Task: find the biaxial strain in the (001) plane at which the in-plane stress of W2MoSi6 (C222) reaches 1.70 GPa, within 0.40 GPa. Calculations with rev-vdW-DF2 in VASP 6.6.1 answer this. The available settings are -1, -0.5, +0.5 and +1 %, and nothing in between can be run.

Run one: +1 %, giving 3.85 GPa.

Because more stretching needs more tensile stress, a value that is too high calls for a move toward +0.5 %. There the result is 1.98 GPa.

Close enough to 1.70 GPa. The search stops after two runs.